Calculations with PBE in CP2K 2026.2 were run for Hf2Ti3SiCN3 (Imm2) to find the pressure giving a volume per atom of 12.381 Å³, within 0.030 Å³. Runs were limited to 0, 1.5, 3, 4.5 and 6 GPa, and the answer was sought among these settings only.

We started at 0 GPa, which gave 12.891 Å³. The value at that point was too high. Since pressure lowers the volume per atom, the next run used 1.5 GPa, which gave 12.752 Å³.

A straight line through the last two runs reached the target at about 5.5 GPa. The nearest available setting was 6 GPa, which gave 12.374 Å³. That result was close enough to 12.381 Å³, so the search stopped after three runs.